Among crystals that contain nitrogen, a crystal with a given density

Here 11 crystals that contain nitrogen are searched for a density of 4.60 g/cm³, within 0.10 g/cm³, with one candidate at a time calculated by PBE+SOC in SIESTA 5.4.2.

The following table gives the known mean atomic mass of each candidate.

```
candidate          mean atomic mass (u)
ScN (rock salt)                   29.48
InN (NiAs type)                   64.41
In2PN (P3m1)                      68.66
BaSrNF (R3m)                      64.49
HfN (rock salt)                   96.25
ZrN (rock salt)                   52.62
Ga2PN (P3m1)                      46.11
InN (zinc blende)                 64.41
InN (wurtzite)                    64.41
Al2PN (P3m1)                      24.74
GaIn3N4 (P3m1)                    58.78
```

The choice is guided by earlier results for crystals that contain nitrogen: in these, a higher mean atomic mass mostly comes with a higher density.

The first candidate is GaIn3N4, and its density comes out as 6.37 g/cm³.

Too high a result calls for a lower mean atomic mass, and Ga2PN, with 46.11 u, gives 4.66 g/cm³.

The crystal thus meets the target within the tolerance, and the search ended.